Screening crystals that contain nitrogen for a target density of states near the Fermi level

Among 8 crystals that contain nitrogen, the workflow seeks one with a density of states near the Fermi level within 0.010 states/eV per atom of 0.115 states/eV per atom, calculating the density of states near the Fermi level with PBE+SOC in SIESTA 5.4.2 for one candidate at a time. Before these calculations, each structure was relaxed with PBE. Candidates and their known mean atomic mass:

| candidate | structure | mean atomic mass (u) |
|---|---|---|
| In4AsN3 | Amm2 | 72.03 |
| NbVN2 | P3m1 | 42.97 |
| Hf2Ti3N5 | R-3m | 57.06 |
| Al4AsN3 | Amm2 | 28.11 |
| GaBPN | Pm | 31.38 |
| ZrHf4C2N3 | Imm2 | 87.12 |
| ZrTiN2 | R-3m | 41.78 |
| AlBPN | Pm | 20.69 |

For crystals that contain nitrogen, the density of states near the Fermi level is mostly higher where the mean atomic mass is higher, according to earlier results. The next candidate is chosen on this basis.

1. The first candidate is NbVN2, with a density of states near the Fermi level of 0.554 states/eV per atom.
2. Too high. A candidate with a lower mean atomic mass is next, AlBPN (20.69 u), which gives 0.106 states/eV per atom.

This crystal is the one sought, and the search ends.